## Finding the biaxial strain in the (0001) plane that gives InAlN2 (R-3m) a chosen band gap

For InAlN2 (R-3m), we search for the biaxial strain in the (0001) plane that brings the band gap to 2.46 eV, accepting any result within 0.02 eV. All runs use LAK in VASP. The structures were not relaxed with the method used for these calculations. They come from an earlier relaxation with PBEsol. Runs are available at -1, 0, +1 and +2 % and at no other settings.

A first calculation at 0 % returns 2.80 eV.
Since the result is above the target and one run gives no direction, we add a run at +1 %, which yields 2.64 eV.
From the last two results, a linear estimate places the target at roughly +2.1 %. The run at +2 %, the nearest available setting, yields 2.46 eV.
This is within the tolerance, so the search is complete.